Among 10 crystals of space group P2_1/c that contain oxygen, the task is to identify a crystal whose density equals 4.260 g/cm³ within 0.090 g/cm³. Each candidate in turn is calculated with r2SCAN in the unnamed plane-wave code. The mean atomic mass of every candidate is already known and is listed in the following table.

```
candidate,mean atomic mass (u)
La2YScO6,50.77
GeO2,34.88
La2ScInO6,53.36
ZrSnO4,45.66
CO2,14.67
TiGeO4,30.75
NbSbO4,46.44
TiSiO4,23.32
ScAl2GaO6,26.46
LiBiO3,52.78
```

The choice was guided by a trend seen in earlier results for crystals of space group P2_1/c that contain oxygen, namely that a higher mean atomic mass mostly comes with a higher density. The first calculation is made for NbSbO4 and gives 5.504 g/cm³. This is too high, so a crystal with a lower mean atomic mass is tried next: TiGeO4, whose mean atomic mass is 30.75 u. It gives 5.176 g/cm³. The value exceeds the target, and the search therefore moves to a lower mean atomic mass. For CO2, with a mean atomic mass of 14.67 u, the result is 3.296 g/cm³. The last two results define a straight line that reaches the target at a mean atomic mass of about 22.92 u. Of the candidates not yet calculated, TiSiO4 (23.32 u) is closest, and its result is 4.288 g/cm³. This crystal is therefore the one that was sought, found after four runs.